**Finding the number of layers for a set minimum direct gap in ZrSnS4 (P2/m)**

This entry finds the number of layers at which the minimum direct gap of ZrSnS4 (P2/m) reaches 1.13 eV, within 0.01 eV. Calculations with r2SCAN+rVV10 in the unnamed code supply each value. Only the settings 1, 2, 3 and 5 layers are available for this search.

The initial setting is 3 layers, and the result is 1.21 eV.
That exceeds the target. To learn which way to go, a second run at 5 layers follows and returns 1.13 eV.
This meets the target of 1.13 eV within the tolerance, so no further run follows.